Choice of pressure for a target minimum direct gap of AlGaIn2S6 (P-6m2)

For AlGaIn2S6 (P-6m2), the pressure giving a minimum direct gap of 0.491 eV (within 0.010 eV) is determined by PBEsol calculations in GPAW. Calculations are available only at 0, 1, 2 and 4 GPa.

A first run at 1 GPa gives 0.420 eV. The result falls short of the target, but one run cannot show the direction. A second run, at 2 GPa, yields 0.487 eV. The result is within tolerance, which ends the search after two runs.